The density of Co3RuSi3Ge (R3) depends on the biaxial strain in the (0001) plane. The aim is a value of 7.74 g/cm³, within 0.01 g/cm³. The runs use PET-OMat-S in UPET. Calculations are available only at -1.5, -0.75, 0, +0.75 and +1.5 %.

A first calculation at 0 % yields 7.59 g/cm³.

A result that is too low calls for a change of setting. The change is chosen because stretching a crystal usually lowers its density. −0.75 % is taken next. It yields 7.66 g/cm³.

A straight line through the last two runs reaches the target at about −1.61 %. The nearest available setting is −1.5 %. It gives 7.73 g/cm³.

The target of 7.74 g/cm³ is reached within the tolerance. The search ends after three runs.